# Crystals that contain silicon: screening for a target minimum direct gap

This report follows a search among 11 crystals that contain silicon. The target is a minimum direct gap of 1.723 eV within 0.060 eV, and we calculate each candidate with PBE0 in PySCF. All structures have already been relaxed with PBEsol, and we use them as they are. Below, we list the mean atomic mass of each candidate, available before the search.

```
candidate  structure  mean atomic mass (u)
Si5Sn3          Amm2                    62
Si3Ge          P-3m1                    39
TiSiC2        P6_3mc                    25
Si2Ge           P3m1                    43
ZrSiO4          Cmmm                    31
HfSiC2        P6_3mc                    58
SiGe            Imm2                    50
SiGe             R3m                    50
SiGe           P-6m2                    50
SiSn            Pmma                    73
Si3Sn          P-3m1                    51
```

Earlier results for crystals that contain silicon show that those with a higher mean atomic mass mostly have a smaller minimum direct gap, and this guides the choice. We start with SiSn, which gives 0.327 eV. Too low. We therefore turn to Si3Sn, whose mean atomic mass is lower at 51 u, and obtain 1.292 eV. To bring the value up, we take Si2Ge, a crystal with a lower mean atomic mass of 43 u. The result is 2.643 eV. The result is too high, so we move to a crystal with a higher mean atomic mass: SiGe (Imm2), with 50 u. It gives 1.682 eV. With this result the crystal matches 1.723 eV, and the search stops after four runs.